The question here is which of 16 crystals of two elements has a Fermi velocity of 4.976 ×10⁵ m/s, within 0.200 ×10⁵ m/s. The Fermi velocity is calculated one candidate at a time with PBEsol in Quantum ESPRESSO. For each candidate, the volume per atom is already known from previous calculations. The values are:

```
candidate	structure	volume per atom (Å³)
NbRu	NiAs type	17.265
HfSi	Cmcm	16.655
AlP	WC type	16.431
Co2Pd	Immm	11.979
V2Ni	antifluorite	13.952
TaAl3	I4/mmm	15.586
V3Fe	Fm-3m	11.910
InP	WC type	20.976
MoGe2	I4/mmm	14.854
MnFe3	P-6m2	9.924
CrN	NiAs type	7.842
Cu3Pt	P-6m2	12.506
NiB	Cmcm	7.844
GePb	zinc blende	31.558
V3Mo	Fm-3m	13.465
CoF3	ReO3 type	13.320
```

Since earlier results for crystals of two elements show that a larger volume per atom mostly goes with a higher Fermi velocity, the volume per atom serves as a guide in this search.

For TaAl3, the first crystal calculated, the result is 3.522 ×10⁵ m/s. The result lies below the target. We therefore move to a larger volume per atom and calculate NbRu (17.265 Å³), which yields 5.044 ×10⁵ m/s. It matches the target of 4.976 ×10⁵ m/s within the tolerance, and the search stops after two runs.